### Search among films with (11-20) faces for a target electron affinity

Among 8 films with (11-20) faces, an electron affinity of 3.70 eV, within 0.03 eV, is sought. Each candidate is calculated in turn with rVV10 in Quantum ESPRESSO. Before these calculations, each structure was relaxed with PBEsol. Values of the band gap, taken from earlier calculations, are listed for all candidates.

```
candidate        crystal structure    film  band gap (eV)
HgCdTe2(11-20)                 R3m   9.2 Å          0.840
Al2CS(11-20)                   R3m   6.9 Å          1.160
B2PN(11-20)                    R3m   8.7 Å          0.310
LiCuBrCl(11-20)               P3m1  15.5 Å          1.807
SnPbSeS(11-20)                 R3m   8.4 Å          0.954
Ga2SbAs(11-20)                 R3m   8.3 Å          0.679
MgSe(11-20)               wurtzite  10.5 Å          2.679
Cd2SeS(11-20)                 P3m1   8.4 Å          1.591
```

Within films with (11-20) faces, earlier results show band gap and electron affinity mostly moving in opposite directions, a larger band gap with a smaller electron affinity. This guides the search. The first candidate is LiCuBrCl(11-20), with an electron affinity of 3.33 eV. The result lies below the target, so SnPbSeS(11-20) is tried next, as its band gap is smaller (0.954 eV). It gives 3.71 eV. The result is within the tolerance. This crystal is the one sought, found after two runs.